### A crystal with a target mean nearest-neighbour distance from a set of crystals of space group I-4m2

Which of 13 crystals of space group I-4m2 has a mean nearest-neighbour distance of 2.775 Å within 0.020 Å is determined by PBEsol calculations in GPAW 26.7.0, one candidate at a time. Known values of the mean atomic mass for the candidates:

| candidate | mean atomic mass (u) |
|---|---|
| SrNiCuAs2 | 71.9 |
| ZrHf2NbN4 | 74.6 |
| GaPbBiTe4 | 142.3 |
| MgCd2S3 | 57.6 |
| HgTe | 164.1 |
| Si2Ge | 42.9 |
| Si4GeSn | 50.6 |
| MgCd2Te3 | 105.3 |
| RbZrFeAs2 | 76.5 |
| HfCoPdSi2 | 80.0 |
| Y2AsPO8 | 34.3 |
| ScSnSbS4 | 59.1 |
| MgCd2Se3 | 81.0 |

For crystals of space group I-4m2, earlier results show mean atomic masses and mean nearest-neighbour distances rising together in most cases, and the choice of candidates follows this. We start with GaPbBiTe4, which gives 2.909 Å. Since the value exceeds the target, MgCd2Se3 follows, with a lower mean atomic mass (81.0 u) and a result of 2.600 Å. A straight line through the last two points meets the target at a mean atomic mass of about 115.7 u, so MgCd2Te3 (105.3 u) is next. It gives 2.793 Å. This lies within tolerance, so this crystal is the one sought.